Search over share of As replaced by Sb for Al4GaAs3P2 (Imm2). Target lattice parameter c: 28.17 Å ± 0.08 Å. Method HSE06, program VASP. We can compute at 0, 16.7, 66.7, 83.3 and 100 %, and at no setting in between.

Starting at 66.7 %: 28.97 Å. Result too high, direction unknown. At 83.3 %: 29.22 Å. Straight-line estimate: 14 %. Next run at 16.7 %, the nearest available, returns 28.19 Å. That meets the target of 28.17 Å within tolerance. Search closed after three runs.